The aim is the strain along the line at right angles to a shortest lattice vector under uniaxial stress giving Ga4SeS3 (single layer) a band gap of 2.560 eV, within 0.010 eV, found by r2SCAN calculations in VASP. The computed data cover only the settings -1.6, -0.8, 0, +0.8 and +1.6 %.

At 0 % the result is 2.715 eV. As the value is too high and the trend unknown, a second run at +0.8 % yields 2.644 eV. A straight line through the last two runs reaches the target at about +1.75 %, and the nearest available setting, +1.6 %, gives 2.562 eV. This is within the tolerance of the target, and the search ends.